We look for the number of layers at which MgCl2 (CdI2 type) has a minimum direct gap of 6.080 eV. A difference of 0.020 eV is allowed. The runs use PBE+D3(BJ) in GPAW 26.7.0. Only a fixed set of settings can be used. These are 1, 2, 3 and 4 layers.

We begin with 2 layers and obtain 5.970 eV.
We are below the target. To find the direction, we also run at 1 layer. This gives 6.093 eV.
It is within the tolerance. So two runs were enough to reach the target.